Among 10 crystals that contain strontium, the one with an effective hole mass of 1.20 mₑ, within 0.08 mₑ, was sought. The effective hole mass was calculated for one candidate at a time with PBE in VASP. The band gap of each candidate, as known from earlier calculations, is listed in the following table.

<table>
<tr><th>candidate</th><th>structure</th><th>band gap (eV)</th></tr>
<tr><td>SrCdTeO</td><td>Cmcm</td><td>0.3</td></tr>
<tr><td>Sr6BiPN2</td><td>Fm-3m</td><td>0.4</td></tr>
<tr><td>SrMg2SnH8</td><td>P-3m1</td><td>1.2</td></tr>
<tr><td>BaSrCl2F2</td><td>Imma</td><td>5.7</td></tr>
<tr><td>SrTi2PbO6</td><td>Cmcm</td><td>1.5</td></tr>
<tr><td>SrMgBr4</td><td>R-3m</td><td>2.6</td></tr>
<tr><td>K5SrCaP3</td><td>I-4m2</td><td>0.5</td></tr>
<tr><td>Ba3SrNb2O9</td><td>P6_3/mmc</td><td>3.4</td></tr>
<tr><td>SrSnBi2O6</td><td>R32</td><td>0.7</td></tr>
<tr><td>KSrVO4</td><td>Pnma</td><td>3.8</td></tr>
</table>

Earlier results for crystals that contain strontium show that those with a larger band gap mostly have a larger effective hole mass. This relation was used to guide the choice of candidates.

The calculation for K5SrCaP3, taken first, gave 0.64 mₑ. Too low a result led to the choice of a crystal with a larger band gap, namely SrTi2PbO6 (1.5 eV), which yielded 0.56 mₑ. For SrTi2PbO6, the value departed from the target, showing that the band gap is not all that matters. The search went on. A crystal with a larger band gap was needed after this low value, and SrMgBr4, at 2.6 eV, was calculated, giving 1.20 mₑ. The result matches the target of 1.20 mₑ, and the search among the crystals was ended.